## Tuning the lattice parameter a of Pd (fcc) through the pressure

At which pressure does the lattice parameter a of Pd (fcc) come to 3.931 Å, within 0.002 Å? Calculations with PET-OMat-S in UPET answer this. The data set covers 0, 1.5, 3, 4.5 and 6 GPa and no intermediate settings.

At 0 GPa, the starting run gives 3.943 Å.

The value so far is too high. Since pressure usually shortens the lattice parameters, the next run uses 1.5 GPa, which gives 3.931 Å.

That result is close enough to 3.931 Å, and the search stops after two runs.